The question is which pressure brings the phonon-limited resistivity at 300 K of ZnCu (CsCl type) to 3.01 μΩ cm, within 0.05 μΩ cm. It is answered by r2SCAN calculations carried out with the unnamed code. Runs are available at 0, 4, 8 and 12 GPa and at no intermediate or further settings.

At 0 GPa, the first calculation gives 3.97 μΩ cm. The first run used a setting at one end of the available range, and the result was too high. Only settings on one side are therefore left, and 4 GPa was run next. It gave 3.57 μΩ cm. A straight line through the last two runs reaches the target at about 9.6 GPa. The nearest available setting is 8 GPa, which gives 3.27 μΩ cm. The straight line through the two most recent results crosses the target at about 11.5 GPa. At 12 GPa, the nearest setting available, the result is 3.04 μΩ cm. Since this is close enough to 3.01 μΩ cm, the search is complete.